Search for the biaxial strain in its plane that brings the mean nearest-neighbour distance of ReMo3S8 (single layer) to 2.4543 Å, within 0.0020 Å, using GFN1-xTB calculations in tblite. Calculations are limited to the settings -1, 0, +1 and +2 %.

Began at +1 % and got 2.4496 Å.

The result is too low, and stretching a crystal usually moves its atoms apart. Moved to +2 % accordingly, which gives 2.4577 Å.

Result: no setting found. +1 % and +2 % bracket the target of 2.4543 Å but both miss it by more than the tolerance, and no setting lies between them. Best is +2 % (2.4577 Å). Linear estimate for the target: about +1.6 %.